### The thickness of a film with (10-10) faces that brings NbAl2Ru3 (P-3m1) to a chosen mean nearest-neighbour distance

This search looks for the thickness of a film with (10-10) faces that gives NbAl2Ru3 (P-3m1) a mean nearest-neighbour distance of 2.5762 Å, within 0.0030 Å. Each run is a calculation with PBE in Quantum ESPRESSO. The calculations could be run only at 3.8, 7.5, 11.3 and 15 Å.

A first run at 11.3 Å returns 2.5880 Å.

Too high, then. One point alone does not reveal the direction, so the next run is at 15 Å. It returns 2.5965 Å.

The step took the value further from the target. So we try 7.5 Å, on the opposite side. There the value is 2.5753 Å.

It lies within the tolerance of the target. No further run is needed.